Which of 15 crystals that contain lanthanum has a volume per atom of 27.2 Å³, within 0.8 Å³? To find out, the volume per atom is calculated for one candidate at a time with AM05 in SIESTA.

The mean atomic mass is already known for every candidate, and the table below lists it.

| candidate | mean atomic mass (u) |
|---|---|
| LaAl3Au (I4mm) | 83 |
| LaS (rock salt) | 85 |
| KLaTi2O6 (I-42m) | 37 |
| LaP (rock salt) | 85 |
| LaSe (rock salt) | 109 |
| LaTe (rock salt) | 133 |
| LiLaCu2P2 (P-3m1) | 56 |
| SrLa (WC type) | 113 |
| LaAg5 (P6/mmm) | 113 |
| LaB2ClO4 (P-1) | 32 |
| La2O3 (R-3) | 65 |
| LaTiSeO2 (P4/mmm) | 60 |
| LaNbO4 (P2/c) | 49 |
| LaAgSO (P4/nmm) | 74 |
| La2AlBiO6 (R-3) | 61 |

Since earlier results for crystals that contain lanthanum show that a higher mean atomic mass mostly goes with a larger volume per atom, the mean atomic mass of each candidate serves as a guide in choosing which one to try. Taking KLaTi2O6 first, we obtain 11.8 Å³. That result is too low, so a crystal with a higher mean atomic mass comes next: LaS, whose mean atomic mass is 85 u. It gives 24.9 Å³. Since the value lies below the target, we turn to a crystal with a higher mean atomic mass, namely LaSe with 109 u, and obtain 27.8 Å³. This is within the tolerance around the target of 27.2 Å³, so the crystal sought has been found.